**Reaching a target volume per atom in BaZrO3 (cubic perovskite) through the biaxial strain in the (001) plane**

To find the biaxial strain in the (001) plane at which BaZrO3 (cubic perovskite) has a volume per atom of 16.49 Å³ (within 0.05 Å³), I ran MACE-MPA-0 calculations in MACE. We can run the calculations at 0, +1.5, +3 and +4.5 % and at no other setting.

I started at 0 %, which gives 15.42 Å³. So far the value is too low. The next setting follows from the fact that stretching a crystal usually gives it more volume, which points to +1.5 %. Its result is 15.76 Å³. Drawing a straight line through the last two results gives roughly +4.7 %. The next run is at +4.5 %, the nearest available setting, and gives 16.47 Å³. That is within the tolerance, so the search stops here.